We look among 8 crystals that contain oxygen for a degree of spin polarisation near the Fermi level of 54.0 % within 2.0 %, calculating one candidate after another with PBE in CP2K 2026.2. The crystal structures were relaxed beforehand with PBEsol.

Candidates with their known mean atomic mass:

| candidate | structure | mean atomic mass (u) |
|---|---|---|
| VPb2SbO6 | P4/mmm | 68 |
| La2ScTiO6 | R-3 | 47 |
| LiNiO2 | R-3m | 24 |
| Mn3TeO6 | R3 | 39 |
| Sr2TiRuO6 | I4/m | 42 |
| VPb2BiO6 | P4/mmm | 77 |
| VPb2AsO6 | P4/mmm | 64 |
| Sr2ZrRuO6 | I4/m | 46 |

For crystals that contain oxygen, earlier results link a higher mean atomic mass mostly to a lower degree of spin polarisation near the Fermi level. The next candidate is picked accordingly.

Start with Sr2TiRuO6: 94.7 %. Too high. Next is VPb2BiO6, whose mean atomic mass is higher (77 u). Result: 40.1 %. By a straight line through the last two results, the target lies at a mean atomic mass of about 68 u, so VPb2SbO6 (68 u) is next: 81.8 %. After three runs, the search ends without a match for 54.0 %. By the results and the guiding rule, the mean atomic mass should fall between 68 u and 77 u. No untried candidate has a mean atomic mass there. The nearest result was that of VPb2BiO6, at 40.1 %.